### Search across films with (100) faces for a given ionisation energy

Which of the 8 films with (100) faces has an ionisation energy of 7.9 eV, to within 0.1 eV? The ionisation energy is calculated for one candidate at a time with vdW-DF in SIESTA. Structural relaxation was carried out separately, using PBEsol, before the properties were calculated.

Values of band gap from earlier calculations are available for all candidates:

```
candidate         crystal structure              film  band gap (eV)
Sr2ZrTiO6(100)                 I4/m            11.2 Å          3.048
MgSiO3(100)                    C2/m            12.3 Å          4.755
Pb5Te2Se3(100)                 C2/m             6.4 Å          0.847
SiGeO4(100)                    P2_1             4.4 Å          4.140
Si2Sn(100)                     Imma   8.1 Å, H-capped          0.892
SiGe4(100)                     C2/m  17.2 Å, H-capped          0.831
MgCd4Te3Se2(100)              I-4m2             9.0 Å          1.638
GaIn2As3(100)                 I-4m2             8.4 Å          0.987
```

In earlier results for films with (100) faces, crystals whose band gap is larger mostly have an ionisation energy that is higher as well. This trend steers the search.

1. The first candidate is Sr2ZrTiO6(100), with a calculated ionisation energy of 6.0 eV.
2. The result lies below the target. We therefore move to a larger band gap and try MgSiO3(100) (4.755 eV), which gives 7.8 eV.

With this result inside the tolerance, the crystal sought has been found.